Density of MgCuSb (half-Heusler) as a function of biaxial strain in the (001) plane

The aim is to find the biaxial strain in the (001) plane at which the density of MgCuSb (half-Heusler) equals 5.98 g/cm³ to within 0.01 g/cm³. Calculations were performed with r2SCAN in VASP. Within this data set, the setting takes the values -1.5, 0, +1.5 and +3 % only.

The initial calculation at 0 % yields 5.88 g/cm³. It is known that stretching a crystal usually lowers its density. As the value so far is too low, the next run used -1.5 % and yielded 5.98 g/cm³. With this result inside the tolerance, the search is complete. It required two runs.